Using PET-MAD-S 1.6+D3(BJ) in UPET, the longitudinal speed of sound was calculated for one candidate at a time, to find which of 10 crystals that contain aluminium reaches 7.576 km/s, within 0.200 km/s. The table below gives the mean atomic mass of each candidate, which is known beforehand.

```
candidate    structure  mean atomic mass (u)
AlAs          wurtzite                  51.0
Al3GaIn2N6        P31m                  38.7
AlTlAsP           P3m1                  84.3
Al2InF9         P4/mmm                  28.3
Sc2Al2InN5        R-3m                  32.9
AlAuSeS             Cc                  83.7
Al3GaAs3P          R3m                  50.8
Al2Ag2TeSe3         C2                  79.3
Al2Cu2SeS3          C2                  44.5
Al5SbAs3P          R3m                  51.2
```

Within crystals that contain aluminium, the mean atomic mass and the longitudinal speed of sound have mostly moved in opposite directions in earlier results: a higher mean atomic mass, a lower longitudinal speed of sound. That helps decide where to look.

Starting with AlTlAsP, the calculated longitudinal speed of sound is 4.278 km/s. The result lies below the target. We therefore moved to a lower mean atomic mass and tried Al2Cu2SeS3 (44.5 u), which gives 5.629 km/s. Too low, so we looked for a lower mean atomic mass. The choice is Al2InF9, whose mean atomic mass is 28.3 u, and the result is 7.459 km/s. That settles it. This crystal is the one looked for, after three runs in total.